**Tuning the volume per atom of ScAlN2 (P-4m2) by biaxial strain in the (001) plane**

The aim is to find the biaxial strain in the (001) plane that brings the volume per atom of ScAlN2 (P-4m2) to 12.42 Å³, within 0.01 Å³. Each run is a PET-OMAD-S calculation in UPET. For reference, the available settings are -1, 0, +1 and +2 %, and no others.

Starting at 0 %, the calculation gives 12.27 Å³. A value that is too low calls for a change of setting, and stretching a crystal usually gives it more volume. The next choice is +1 %, with a result of 12.35 Å³. The last two points define a straight line that meets the target at about +1.9 %. At +2 %, the closest available setting, the value is 12.41 Å³. This lies within the tolerance, so the search ends after three runs.